Which biaxial strain in the (111) plane gives CdS (zinc blende) the wanted volume per atom

The task was to set the biaxial strain in the (111) plane so that CdS (zinc blende) had a volume per atom of 24.60 Å³, within 0.03 Å³. Calculations with PBEsol in VASP 6.6.1 answered it. Runs were possible only at -0.75, 0, +0.75 and +1.5 %.

The search began at +0.75 %, which gave 25.01 Å³. So far the result was too high. It is known that stretching a crystal usually gives it more volume. That pointed to 0 % as the next setting. The run gave 24.80 Å³.

Fitting a straight line to the last two points gave about −0.71 %. At −0.75 %, the nearest available setting, the value was 24.60 Å³. That fell within the tolerance. No further run was needed.